The task is to find a crystal among 11 crystals that contain tin whose maximum zone-centre phonon frequency without LO shift is 212 cm⁻¹. A deviation of 30 cm⁻¹ is allowed. We calculate one candidate after another with SevenNet-l3i5 in SevenNet 0.13.0. The table below lists the bulk modulus of each candidate from earlier calculations.

| candidate | structure | bulk modulus (GPa) |
|---|---|---|
| NbSi5SnC5 | Pm | 112 |
| Mg2SiSnO6 | Cm | 85 |
| Si7SnC8 | P3m1 | 202 |
| MgZnSnO4 | Imma | 139 |
| Ba2TiSnO6 | Fm-3m | 150 |
| Sn5Te2S3 | R-3m | 50 |
| Cs2GeSnI6 | P4/m | 13 |
| Ba3TiSn2O9 | P-3m1 | 147 |
| Si2GeSnO8 | P2/m | 229 |
| SiGe3Sn2 | P3m1 | 54 |
| Ni3Sn2Sb | P6/mmm | 108 |

Earlier results for crystals that contain tin show a trend. Those with a higher bulk modulus mostly have a higher maximum zone-centre phonon frequency without LO shift. We use this to choose the next candidate.

The first candidate is Ba3TiSn2O9. Its maximum zone-centre phonon frequency without LO shift comes out as 705 cm⁻¹. The last result is too high. We therefore try Sn5Te2S3, whose bulk modulus of 50 GPa is lower. This gives 209 cm⁻¹. The value agrees with 212 cm⁻¹ within the tolerance. So this crystal is the one we wanted.